Screening crystals that contain cadmium for a target density

One candidate at a time, vdW-DF-cx runs in SIESTA 5.4.2 look for a crystal among 17 crystals that contain cadmium with a density of 6.7 g/cm³, within 0.1 g/cm³. Each candidate's mean atomic mass is known beforehand and listed below.

```
candidate    structure  mean atomic mass (u)
Mg3Zn2CdS6          Pm                    42
MgCdS2              Cm                    50
MgCdGeSnO6          R3                    42
CdSn2Se2S         P3m1                    90
Mg3Zn2Cd3S8       C2/m                    50
Cd4Te3Se         P-43m                   114
CaCd3F8          Pm-3m                    44
Sc3CdC           Pm-3m                    52
ZnCdTe2           P3m1                   108
BeCdSeS           P3m1                    58
CsCdHCO3         P-6m2                    44
CdSb              Pbca                   117
AlCdSbSe           R3m                    85
Zn2CdS3           P3m1                    57
CdAg5Sn2          Pmm2                   111
ZnCdTe2           R-3m                   108
Zn2Cd3Sn3O8       P4mm                    60
```

The choice is guided by earlier results for crystals that contain cadmium: a higher mean atomic mass has mostly come with a higher density.

First candidate: AlCdSbSe, with a density of 4.8 g/cm³. Since the result falls short of the target, the next candidate is chosen with a higher mean atomic mass. This is Cd4Te3Se, with a mean atomic mass of 114 u, and its calculation yields 5.8 g/cm³. To go up, the next choice is CdSb, whose mean atomic mass of 117 u is higher. It gives 6.7 g/cm³. With this result the search has found its crystal, after three runs.